# Determination of the biaxial strain in the (111) plane that yields a prescribed band gap in Mg3ZnTe4 (P-43m)

At which biaxial strain in the (111) plane does the band gap of Mg3ZnTe4 (P-43m) come to 2.09 eV, within 0.02 eV? This is determined below with r2SCAN in the unnamed plane-wave code. The settings considered here are restricted to 0, +1.5, +3 and +4.5 %.

An initial run is made at 0 % and results in 2.42 eV. Since the result at the outermost setting already exceeded the target, only settings on one side were left. The calculation was then repeated with +3 %, which gave 2.09 eV. The result is therefore sufficiently close to the target of 2.09 eV, and no further runs were needed.